Runs with AM05 in SIESTA 5.4.2 were used to locate the pressure at which the volume per atom of ZrTi3O8 (P2) equals 10.146 Å³ to within 0.090 Å³. Only 0, 5, 10 and 15 GPa are available as settings for the runs.

A first calculation at 0 GPa returns 10.699 Å³. So far the value is too high. The next setting follows from the fact that pressure lowers the volume per atom, which points to 10 GPa. Its result is 9.951 Å³. The target is bracketed by 0 GPa and 10 GPa. A run at 5 GPa, in between, gives 10.395 Å³. There is no setting between 5 GPa and 10 GPa, and the target of 10.146 Å³ sits between their results without either being within the tolerance. The closest is 10 GPa, giving 9.951 Å³. A linear estimate for the target is about 7.8 GPa.